We want to find the biaxial strain in the (0001) plane at which CuAgCl2 (P3m1) has a volume per atom of 23.19 Å³, give or take 0.04 Å³. To get there we run AM05 calculations in SIESTA. The list of possible settings is short: 0, +1.2, +2.4 and +3.6 %. Nothing outside that list can be run.

At 0 %, our first calculation comes out at 22.44 Å³. The result is too low. It helps to recall that stretching a crystal usually gives it more volume. Following that, we try +2.4 %, which gives 22.95 Å³. The linear estimate from the last two runs is about +3.5 %. We take +3.6 %, the nearest setting we have, which gives 23.19 Å³. Close enough, so no further runs are needed.

The table below lists every run from this section, in the order we ran them.

<table>
<tr><th>strain (%)</th><th>volume per atom (Å³)</th></tr>
<tr><td>0</td><td>22.44</td></tr>
<tr><td>2.4</td><td>22.95</td></tr>
<tr><td>3.6</td><td>23.19</td></tr>
</table>